**Identification of a crystal with a given defect formation energy among potassium vacancies**

Among 9 potassium vacancies, one with a defect formation energy of 1.52 eV, within 0.10 eV, was sought. The defect formation energy was calculated for one candidate at a time with the unnamed code at the PBE level.

For each candidate, the outward shift of the neighbours was determined in earlier calculations. These values are listed in the following table.

\begin{tabular}{lrrr}
\hline
candidate & crystal structure & defect & mean outward shift of neighbours (Å) \\
\hline
K4ZnAs2 & R-3m & K vacancy (9-fold site), cell of 27 atoms & -0.069 \\
CsKPdBr4 & Pmmm & K vacancy, cell of 27 atoms & 0.096 \\
K5Te3 & I4/m & K vacancy (6-fold site), cell of 31 atoms & -0.124 \\
K2RuMoO6 & P4/mmm & K vacancy, cell of 29 atoms & -0.001 \\
K2BaSi4 & Ima2 & K vacancy (10-fold site), cell of 27 atoms & -0.063 \\
K2TaNbO6 & P4/mmm & K vacancy, cell of 39 atoms & 0.019 \\
KBrO3 & R3m & K vacancy, cell of 44 atoms & 0.197 \\
KCrO2 & C2/m & K vacancy, cell of 31 atoms & 0.038 \\
K2GeAs2 & Ibam & K vacancy, cell of 29 atoms & 0.024 \\
\hline
\end{tabular}

The selection is guided by earlier results for potassium vacancies, in which a larger outward shift of the neighbours mostly went with a higher defect formation energy.

The search was started with the K vacancy in K2RuMoO6. Its defect formation energy was found to be 2.79 eV.

A result above the target was obtained, so the K vacancy in K4ZnAs2 was selected, having a smaller outward shift of the neighbours of -0.069 Å. The calculation gave 1.57 eV.

This crystal meets the tolerance and is recorded as the result of the search, which required two runs.